**Choice of strain along the line at right angles to a shortest lattice vector under uniaxial stress for a target band gap in W2Te3Se (single layer)**

For W2Te3Se (single layer), the band gap is to be brought to 1.53 eV, within 0.01 eV, by choice of strain along the line at right angles to a shortest lattice vector under uniaxial stress. Each run is a calculation with HSE06@PBE in GPAW. The geometries come from an earlier relaxation with PBE. The calculations are restricted to the settings 0, +0.75, +1.5 and +3 %.

Starting at 0 % gives 1.68 eV. The first run used a setting at one end of the range, and its value was too high. Only settings on one side remain, so the next run uses +1.5 %. It gives 1.60 eV. A straight line through the last two runs reaches the target at about +2.81 %. The nearest available setting is +3 %, which gives 1.53 eV. This meets the target 1.53 eV within the tolerance. The search ends, having taken three runs.

For reference, the runs are tabulated here in the order in which they were carried out.

```
strain (%),band gap (eV)
0,1.68
1.5,1.60
3,1.53
```